Among 8 films with (110) faces, a crystal is sought with an ionisation energy of 5.271 eV, within a tolerance of 0.070 eV. The ionisation energy of each candidate is calculated in turn with PBEsol, using SIESTA. The table below lists the band gap of each candidate, taken from earlier calculations.

```
candidate       crystal structure                    film  band gap (eV)
Na2PtH6(110)                Fm-3m                  10.2 Å            3.5
MgZnO2(110)                P4/mmm                   8.4 Å            1.5
ScCoTe(110)          half-Heusler                   4.2 Å            0.3
ZnO(110)              zinc blende                   4.8 Å            1.8
GeSn(110)             zinc blende         4.3 Å, H-capped            1.6
LiZnP(110)                      –  8 Å, Li at the surface            1.4
Mg2ZnCdO4(110)               P4mm                   6.6 Å            1.4
LiZn2CuP2(110)                  –  8 Å, Cu at the surface            0.8
```

For films with (110) faces, earlier results suggest that a larger band gap usually accompanies a higher ionisation energy, and the candidates are chosen with this in mind. For ScCoTe(110), the first candidate, the calculation yields 3.089 eV. Being too low, this value points to a crystal with a larger band gap. ZnO(110), with 1.8 eV, is calculated next and gives 5.650 eV. A straight line through the preceding two results meets the target at a band gap of approximately 1.6 eV. The candidate closest to this is GeSn(110), with 1.6 eV, and it yields 4.844 eV. The search concluded without a result after three runs. Taken together with the guiding criterion, the computed values indicate a band gap between 1.6 eV and 1.8 eV for the sought crystal, but no untried candidate lies within that range. Of the crystals studied, ZnO(110) came nearest, with 5.650 eV.